Calculations with rVV10 in the unnamed plane-wave code are used to identify which of 10 crystals of space group P6_3mc has a shear modulus of 44.7 GPa, within 0.6 GPa. The candidates are treated one at a time. The table below gives, for each candidate, the volume per atom from earlier calculations.

\begin{tabular}{lr}
\hline
candidate & volume per atom (Å³) \\
\hline
ZnPbS2 & 24.8 \\
ZnPbTe2 & 34.3 \\
TiSeS & 21.3 \\
NiO2 & 10.0 \\
ZrSeS & 24.8 \\
NiS2 & 16.8 \\
ZrTeSe & 29.0 \\
MoTeSe & 23.8 \\
GaInS2 & 24.8 \\
GaInSe2 & 28.2 \\
\hline
\end{tabular}

In earlier results for crystals of space group P6_3mc, the volume per atom and the shear modulus mostly move in opposite directions: a larger volume per atom goes with a lower shear modulus. This is used to select candidates.

1. A first calculation for GaInSe2 yields 14.6 GPa.
2. As the value falls short of the target, the next candidate is chosen with a smaller volume per atom. This is NiO2 (10.0 Å³), which yields 45.0 GPa.

This identifies the crystal sought, after two runs.